Here we search for the shear strain between [100] and [001] that gives Co2NiCu (Pmm2) a mean nearest-neighbour distance of 2.4483 Å, to within 0.0020 Å. The calculations are done with PBE, using Quantum ESPRESSO. The settings available to us are limited to 0, +1.12, +2.25 and +3.38 %, so the search has to stay within these values.

As a starting point we choose 0 %, and the calculation gives 2.4845 Å.
A value that is too high at an extreme setting narrows the search a good deal: only the settings on one side are left. Following this, we move on to +2.25 %. The calculation gives 2.4611 Å.
A linear estimate from the last two runs puts the target at about +3.5 %. The nearest setting we can use is +3.38 %, which gives 2.4493 Å.
We have reached 2.4483 Å within the tolerance, and the search ends here.

Here is a summary of each run in this example, in the same order as they were carried out.

```
strain (%)  mean nearest-neighbour distance (Å)
0                                        2.4845
2.25                                     2.4611
3.38                                     2.4493
```